### Finding the share of Zn replaced by Mg at which ZnO (zinc blende) reaches a wanted shear modulus

Here I determine the share of Zn replaced by Mg at which ZnO (zinc blende) reaches a shear modulus of 38.05 GPa, within 0.40 GPa, by calculation with rigid-ion Morse in LAMMPS. For the calculations, I am limited to 0, 25, 50, 75 and 100 %.

At 50 % I obtain 33.76 GPa. The result falls short of the target. I do not yet know the direction, so I try 0 % next, giving 37.99 GPa. This satisfies the tolerance, so no further run is needed.